At what share of V replaced by Ta is the mean nearest-neighbour distance of VCo2Ni (R-3m) equal to 2.49 Å, within 0.01 Å? SevenNet-0 calculations in SevenNet give the answer. The search is limited to 0, 33.3, 66.7 and 100 %, as runs at other settings are not possible.

The search starts at 66.7 %, with a result of 2.47 Å. Too low. One point gives no direction, so the next run is at 0 %, with 2.43 Å. Moving the other way, to 100 %, gives 2.49 Å, after the last step led away from the target. Close enough to the target. Search finished after three runs.

For reference, the runs above are listed here in the order they were done.

| share replaced (%) | mean nearest-neighbour distance (Å) |
|---|---|
| 66.7 | 2.47 |
| 0 | 2.43 |
| 100 | 2.49 |